### Identification of a crystal with a given band gap from among crystals of four elements

Using LDA in CP2K, the band gap is calculated for one candidate after another, in order to find which of 11 crystals of four elements reaches 2.55 eV within 0.10 eV. The crystal structures had been relaxed with PBE before these calculations. The mean atomic mass is known for every candidate and is given in the following table.

| candidate | structure | mean atomic mass (u) |
|---|---|---|
| Zn2Cd3SnO6 | P3m1 | 56.89 |
| Mn3Ni3AsP2 | P-6 | 53.08 |
| MnAlInNi | P4mm | 63.86 |
| LaYCdO4 | I4mm | 57.75 |
| YAl4BN6 | P3m1 | 24.31 |
| KAs4ClO6 | P6/mmm | 39.19 |
| AlGa5PN5 | Cm | 39.72 |
| CaLaGaO4 | I4mm | 44.67 |
| TiAlNiCu | P4mm | 49.27 |
| ScAlGa4N6 | P3m1 | 36.24 |
| MgZn2CdO4 | Pm | 41.43 |

The choice is guided by earlier results for crystals of four elements: where the mean atomic mass is higher, the band gap mostly takes a smaller value.

The first crystal calculated is ScAlGa4N6, with a result of 2.15 eV. The result lies below the target. The next choice is therefore YAl4BN6, whose mean atomic mass of 24.31 u is lower. Its result is 2.61 eV. As this agrees with the target value of 2.55 eV within the tolerance, this crystal is the one sought.